At what biaxial strain in the (001) plane does the minimum direct gap of AlGa2As3 (Imm2) come to 1.474 eV, within 0.020 eV? To find out, calculations were run with GLLB-SC in GPAW 26.7.0. Before these calculations, the structures had been relaxed with PBEsol. Calculations are available only at the settings -0.8, 0, +0.8 and +1.6 %.

A first calculation at 0 % gives a value of 1.630 eV.

A second point is needed, as the value is too high but one run cannot show which way to go. At +1.6 %, the result is 1.331 eV.

The last two results, joined by a straight line, point to about +0.83 %. Since the nearest available setting is +0.8 %, the next run is made there. It gives 1.482 eV.

The result falls within the tolerance, which ends the search after three runs.